Which of 8 crystals that contain carbon has an elastic constant C11 of 241.1 GPa, within 8.0 GPa? We answer this by calculating the elastic constant C11 with vdW-DF-cx in SIESTA, one candidate after the other.

Earlier calculations give the volume per atom of each candidate, listed in the table below.

```
candidate    structure  volume per atom (Å³)
HfSnC2           P-4m2                  16.2
Ta2VC3             P-6                  11.1
SiC        zinc blende                  10.6
Sc3CdC           Pm-3m                  18.4
MgSc3C           Pm-3m                  19.3
HfSiC2           P-4m2                  13.1
Cu2CN2          I4/mmm                  12.1
SnC        zinc blende                  16.5
```

Among crystals that contain carbon, a larger volume per atom has mostly gone with a lower elastic constant C11 in earlier results, and the search uses this to choose the next candidate.

The search begins with Sc3CdC, whose elastic constant C11 is 145.2 GPa. That is too low, so the next candidate has a smaller volume per atom: HfSnC2, with 16.2 Å³. It gives 235.8 GPa. This is the crystal the search was looking for.